### Looking through films with (110) faces to match a required surface energy

The task was to find which of 11 films with (110) faces had a surface energy of 1.014 J/m², within 0.070 J/m². The surface energy was calculated with PET-MAD-S 1.6 in UPET 0.3.1 for one candidate at a time.

The following table gives the mean nearest-neighbour distance of the candidates, which had been calculated earlier.

| candidate | crystal structure | film | mean nearest-neighbour distance (Å) |
|---|---|---|---|
| YHg(110) | CsCl type | 7.8 Å | 3.20 |
| HfGeTe4(110) | Cmc2_1 | 7.7 Å | 2.71 |
| Pb5Te2Se3(110) | C2/m | 8.3 Å | 2.92 |
| W(110) | bcc | 11.3 Å | 2.69 |
| CdCu2(110) | I4/mmm | 10.9 Å | 2.53 |
| BP(110) | zinc blende | 14.4 Å | 1.94 |
| LiMgSn(110) | half-Heusler | 4.5 Å | 2.79 |
| HfSiO4(110) | I4_1/amd | 9.4 Å | 1.71 |
| Ti2VC2N(110) | I4mm | 4.2 Å | 2.03 |
| CdTe(110) | zinc blende | 4.6 Å | 2.76 |
| YScInN3(110) | I4mm | 7.0 Å | 2.25 |

Earlier results for films with (110) faces showed that those with a larger mean nearest-neighbour distance mostly had a lower surface energy, and this was used to guide the choice of candidates. The first candidate was HfSiO4(110), with a calculated surface energy of 1.528 J/m². Because the result was too high, the search turned to a larger mean nearest-neighbour distance. BP(110), with a mean nearest-neighbour distance of 1.94 Å, gave 2.133 J/m². Contrary to the rule of thumb, the result for BP(110) was further from the target. So the mean nearest-neighbour distance was not all that counted, and I carried on with the search. To bring the value down, a candidate with a larger mean nearest-neighbour distance was needed. The choice was CdCu2(110), at 2.53 Å, and its result was 1.166 J/m². A straight line through the last two results put the target at a mean nearest-neighbour distance of about 2.62 Å. Of the remaining candidates, W(110) came closest, with 2.69 Å, and it gave 3.517 J/m². The result for W(110) moved away from the target, against the rule of thumb, which showed that the mean nearest-neighbour distance was not all that mattered. The search continued. Since the result was above the target, I moved to a larger mean nearest-neighbour distance and took YHg(110) (3.20 Å). This gave 1.062 J/m². Since this was close enough to 1.014 J/m², this crystal was the one looked for and the search ended after five runs.